## A target longitudinal speed of sound among crystals that contain germanium

The question now is which of 11 crystals that contain germanium has a longitudinal speed of sound of 4.927 km/s, to within 0.200 km/s. I calculate the longitudinal speed of sound with PBE in GPAW 26.7.0, one candidate at a time. The following table gives the mean atomic mass of the candidates, which is known beforehand.

| candidate | structure | mean atomic mass (u) |
|---|---|---|
| W2Si3Ge | P4mm | 87.4 |
| GeSn | wurtzite | 95.7 |
| GeS | R3m | 52.3 |
| GeSn | NiAs type | 95.7 |
| Sr2HfGeO6 | Fm-3m | 52.2 |
| SiGeO4 | I-4m2 | 27.5 |
| Ni3Ge | Cu3Au type | 62.2 |
| Ge3N4 | Fd-3m | 39.1 |
| KNaGeF6 | F-43m | 27.6 |
| Ge2SeS | R-3m | 64.1 |
| Ge3Pb | Cmcm | 106.3 |

Earlier results for crystals that contain germanium show that those with a higher mean atomic mass mostly have a lower longitudinal speed of sound. I use this to guide my choice.

1. To begin, I calculate Sr2HfGeO6 and obtain a longitudinal speed of sound of 6.709 km/s.
2. Too high, then. I move to Ge2SeS, whose mean atomic mass is higher at 64.1 u, and get 4.976 km/s.

This is close enough to the target of 4.927 km/s, so I stop here with this crystal after two runs.